To identify which of 12 crystals that contain titanium has a density of states near the Fermi level of 0.460 states/eV per atom, within 0.040 states/eV per atom, candidates are calculated singly with rSCAN in VASP 6.6.1. For each candidate, the mean nearest-neighbour distance from previous calculations is given in the table below.

```
candidate,structure,mean nearest-neighbour distance (Å)
TiRu,CsCl type,2.655
TiO,rock salt,2.130
Ti2SiN,R3m,2.222
TiNi,CsCl type,2.587
TiTa,Cmmm,2.824
Ti2GaN,R3m,2.248
HfTiN2,P-6m2,2.180
TiSbO3,P4mm,1.966
TiVSiGe,Pmm2,2.586
TiTaC2,R-3m,2.194
TiW2,I4/mmm,2.700
Ti4CN,I-4m2,2.073
```

As a guide, earlier data on crystals that contain titanium show that the density of states near the Fermi level is mostly higher for those whose mean nearest-neighbour distance is larger.

1. First, Ti2SiN is calculated. Its density of states near the Fermi level is 0.293 states/eV per atom.
2. Since the value falls short of the target, a crystal with a larger mean nearest-neighbour distance is chosen next. This is Ti2GaN, at 2.248 Å, which gives 0.441 states/eV per atom.

The result agrees with the target of 0.460 states/eV per atom within the tolerance. The search ends with this crystal.